**Which of the crystals of four elements reaches the wanted formation energy**

Among 13 crystals of four elements, which has a formation energy of -0.59 eV/atom, within 0.08 eV/atom? To find out, we calculated the formation energy of one candidate at a time with AM05 in SIESTA 5.4.2.

For each candidate, the volume per atom is already known from earlier calculations, as listed below.

```
candidate	structure	volume per atom (Å³)
Ti2RuBiO6	R3	11.4
In2CdSiO6	R-3	11.5
AlInSbAs	Pmm2	29.0
Ag4SiGeS6	P1	21.3
Na2Mg3P2S	P4/mmm	19.2
Al2InAgTe4	I-4	30.7
SrTi2PbO6	P4/mmm	12.1
Y2ZrHf2Ti3	Fmm2	22.0
ZnCdSn2O4	P4/mmm	14.0
GaTlAsP	Pmm2	25.4
Zr2InNiAu	Cmmm	18.4
CoNiPt6Si8	Cm	14.0
TiVMoN3	Imm2	9.3
```

In earlier results for crystals of four elements, the volume per atom and the formation energy mostly rise together, so that a larger volume per atom goes with a higher formation energy. We use this to pick candidates.

Starting with Ag4SiGeS6, we obtain a formation energy of -0.32 eV/atom.

The value lies above the target. A crystal with a smaller volume per atom is therefore next: Na2Mg3P2S, whose volume per atom is 19.2 Å³. It gives -0.54 eV/atom.

The search is complete: this is the crystal being looked for.